Which isotropic strain brings the pressure of SnSe2 (CdI2 type) to 2.8 GPa, within 0.4 GPa, was established by successive PBEsol calculations with the unnamed code. Calculations are available only at -3, -2.5, -2, -1.5, -0.5, +0.5, +1, +1.5, +2, +2.5 and +3 %, so the search is confined to these settings.

The value obtained at -2 %, the starting point, is 3.5 GPa. It is known that compressing the lattice raises the pressure. As the result so far was too high, the search continued with +1.5 %, yielding -2.0 GPa. A straight line through the last two results reaches the target at about -1.55 %. The nearest available setting is -1.5 %, which gives 2.6 GPa. This is close enough to the target of 2.8 GPa, and the search ended after three runs.